Question: which of 10 crystals that contain iron has a volume per atom of 12.2 Å³, within 0.1 Å³? Method: MACE-MPA-0 in MACE, one candidate per run. Known values of mean atomic mass for the candidates:

```
candidate,mean atomic mass (u)
Fe4Co3Rh (P4/mmm),63
BiFeO3 (P4mm),63
Fe3Si (P6_3/mmc),49
FeCoNiPd (Pmm2),70
FeRuBi2O6 (R3),67
MnFe2Ni2Pt3 (Pmmm),109
La3Al2FeO9 (Cmmm),45
Fe2Ni3Pt (P4/mmm),80
FeCo2Ni (Pmm2),58
BiFeO3 (R3c),63
```

The choice is guided by earlier results for crystals that contain iron. In these, a higher mean atomic mass mostly comes with a larger volume per atom. The first candidate is MnFe2Ni2Pt3. Its volume per atom comes out at 13.5 Å³. The result is above the target. The next candidate should have a lower mean atomic mass. Fe2Ni3Pt, at 80 u, gives 12.2 Å³. That is close enough to 12.2 Å³. This crystal is the one looked for.